**Choosing the strain along [100] under uniaxial stress for a wanted density of CuSbS2 (Pnma)**

The density of CuSbS2 (Pnma) should come to 5.08 g/cm³, within 0.01 g/cm³. Runs with PBEsol in GPAW 26.7.0 search for the strain along [100] under uniaxial stress that gives it. Settings are limited to -1.5, 0, +1.5 and +3 %.

A first run at 0 % yields 5.17 g/cm³.

The current result is too high. This points to +3 %, because stretching a crystal usually lowers its density, and the run at +3 % gives 5.08 g/cm³. That is close enough to the target of 5.08 g/cm³, and the search stops after two runs.